Locating a wanted density of states near the Fermi level among films with (110) faces

The aim is to identify, among 14 films with (110) faces, one with a density of states near the Fermi level of 0.61 states/eV per atom within 0.08 states/eV per atom, and to this end the candidates are calculated one at a time with optB88-vdW in CP2K.

Previous calculations supply the mean nearest-neighbour distance of all candidates considered here, which are listed in the following table.

| candidate | crystal structure | film | mean nearest-neighbour distance (Å) |
|---|---|---|---|
| Ta3Nb2C5(110) | – | 8 Å, Nb at the surface | 2.049 |
| Pd2Pt(110) | – | 8 Å, Pt at the surface | 2.713 |
| CuPd2(110) | – | 8 Å, Cu at the surface | 2.599 |
| Sc2InS3(110) | – | 11 Å, In at the surface | 2.587 |
| AlNi(110) | CsCl type | 12.3 Å | 2.468 |
| TaC(110) | – | 8 Å, Ta at the surface | 2.039 |
| NaBi(110) | P4/mmm | 12.2 Å | 3.405 |
| Zr2Ta3C5(110) | – | 8 Å, Zr at the surface | 2.064 |
| TiMoN(110) | I4_1md | 5.9 Å | 1.986 |
| Ti2Ta3C5(110) | – | 8 Å, Ti at the surface | 2.017 |
| ScS(110) | – | 11 Å, Sc at the surface | 2.534 |
| Pd(110) | – | 8 Å, Pd at the surface | 2.733 |
| PtW(110) | P4/mmm | 11.6 Å | 2.666 |
| LuSc2S3(110) | – | 11 Å, Lu at the surface | 2.574 |

Among films with (110) faces, a larger mean nearest-neighbour distance has mostly gone together with a higher density of states near the Fermi level in earlier results, which provides a guide for the search.

1. The first crystal calculated is TaC(110), which gives 0.33 states/eV per atom.
2. The result lies below the target, so the next candidate should have a larger mean nearest-neighbour distance. This is Zr2Ta3C5(110), whose mean nearest-neighbour distance is 2.064 Å, and it yields 0.27 states/eV per atom.
3. This result for Zr2Ta3C5(110) departs from the expected trend and moves away from the target, a sign that other factors besides the mean nearest-neighbour distance play a part. The search is therefore continued. Because the value is below the target, AlNi(110) is tried next, since its mean nearest-neighbour distance of 2.468 Å is larger. It returns 0.48 states/eV per atom.
4. The last two results, joined by a straight line, point to a mean nearest-neighbour distance of about 2.718 Å. The search therefore continues with Pd2Pt(110), whose mean nearest-neighbour distance of 2.713 Å is the closest among those left, and obtains 2.33 states/eV per atom.
5. Drawing a straight line through the two most recent results places the target near a mean nearest-neighbour distance of 2.485 Å, so ScS(110), the closest of those left at 2.534 Å, is calculated next and yields 0.51 states/eV per atom.
6. A straight line through the last two results puts the target at a mean nearest-neighbour distance of about 2.544 Å. Among the remaining candidates, LuSc2S3(110) comes nearest, with 2.574 Å, and it gives 0.59 states/eV per atom.

With this result, the crystal in question is identified as the one that was sought, after six runs in total.